# Shear modulus across crystals of space group P4/mmm that contain nickel: progress toward a match

The question for this part of the work was which of 9 crystals of space group P4/mmm that contain nickel reaches a shear modulus of 25 GPa, within 2 GPa. We answered it with SevenNet-l3i5 calculations in SevenNet, one candidate after another. Earlier calculations have already given the volume per atom for every candidate, and these values are collected in the following table.

<table>
<tr><th>candidate</th><th>volume per atom (Å³)</th></tr>
<tr><td>Al5Ni</td><td>14.8</td></tr>
<tr><td>Sr2Ni2O5</td><td>12.8</td></tr>
<tr><td>TiNiSi2</td><td>12.9</td></tr>
<tr><td>MnFeNi6</td><td>11.1</td></tr>
<tr><td>FeNi6Pt</td><td>11.4</td></tr>
<tr><td>NiIr</td><td>12.7</td></tr>
<tr><td>Al2Ni9Ge</td><td>11.3</td></tr>
<tr><td>Ni5SiAs</td><td>12.0</td></tr>
<tr><td>NiRuGe2</td><td>13.3</td></tr>
</table>

Since earlier work on crystals of space group P4/mmm that contain nickel found that a larger volume per atom usually accompanies a lower shear modulus, the candidates were chosen with this in mind.

The search opened with FeNi6Pt, which gave 81 GPa. Since the value lay above the target, the next candidate was NiRuGe2, which has a larger volume per atom of 13.3 Å³, and its calculation returned 21 GPa. Drawing a straight line through the two most recent results points to a volume per atom of roughly 13.2 Å³. Among the candidates left, TiNiSi2 lies closest, at 12.9 Å³, and its calculation returned 51 GPa. No crystal matching the target of 25 GPa was found. According to the rule that steered the search and the values computed so far, the wanted crystal would have a volume per atom somewhere between 12.9 Å³ and 13.3 Å³, and the untried candidates all lie outside this window. The result closest to it was NiRuGe2's, at 21 GPa, after three runs in all.